This section identifies which of 15 crystals of four elements reaches a maximum zone-centre phonon frequency without LO shift of 446 cm⁻¹ to within 20 cm⁻¹. Each candidate is calculated in turn with MACE-MPA-0 in MACE 0.3.16. The mean atomic mass of each candidate is already known and is listed below.

\begin{tabular}{lr}
\hline
candidate & mean atomic mass (u) \\
\hline
Nb3CrC2N2 (P-6m2) & 47.84 \\
HfTaNb4N6 (P3m1) & 67.93 \\
Ca2RuSnO6 (P4/mmm) & 39.59 \\
CuAgSb2Se4 (Pmn2\_1) & 91.35 \\
VCr2WN4 (P3m1) & 49.35 \\
KLaHf2O6 (P4/mmm) & 63.10 \\
Ca2GaSbO6 (P4/mmm) & 36.76 \\
Sc3Al2BN6 (C2/m) & 23.64 \\
CaZrRh6Si4 (P6/mmm) & 71.76 \\
RbYSO (Pmm2) & 55.61 \\
Zr3Nb2Cr3N8 (Pm) & 45.47 \\
GdCo2SiGe (I4mm) & 75.17 \\
TiFeNi3Pt3 (P-4m2) & 108.13 \\
TaNbMoC3 (I4mm) & 67.64 \\
CdAu2SiSe4 (I-4) & 106.29 \\
\hline
\end{tabular}

Earlier results for crystals of four elements link a higher mean atomic mass to a lower maximum zone-centre phonon frequency without LO shift in most cases, and the candidates are chosen accordingly.

For HfTaNb4N6, the first candidate, the maximum zone-centre phonon frequency without LO shift comes out as 547 cm⁻¹. Since the result exceeds the target, the next candidate has a higher mean atomic mass. This is GdCo2SiGe (75.17 u), which gives 355 cm⁻¹. A straight line through the last two results puts the target at a mean atomic mass of about 71.74 u. Of the remaining candidates, CaZrRh6Si4 comes nearest (71.76 u), and it gives 442 cm⁻¹. The search is thus complete after three runs, with this crystal as the result.